Biaxial strain in the (001) plane and the band gap of GaCuSe2 (I-42d): locating a target value

The task is to find the biaxial strain in the (001) plane at which GaCuSe2 (I-42d) has a band gap of 0.561 eV. A deviation of 0.007 eV is allowed. Each run is a calculation with r2SCAN, done in GPAW 26.7.0. Structure relaxation was done earlier, with PBEsol. Calculations are available only at -1.6, -0.8, 0, +0.8 and +1.6 %.

The first run is at 0 %. It gives 0.523 eV. The value is below the target. We do not yet know the direction. A second run at -1.6 % gives 0.596 eV. Draw a straight line through the last two results. It meets the target near -0.83 %. We run at -0.8 %, the closest setting. The result is 0.564 eV. The target of 0.561 eV is reached within the tolerance. The search ends after three runs.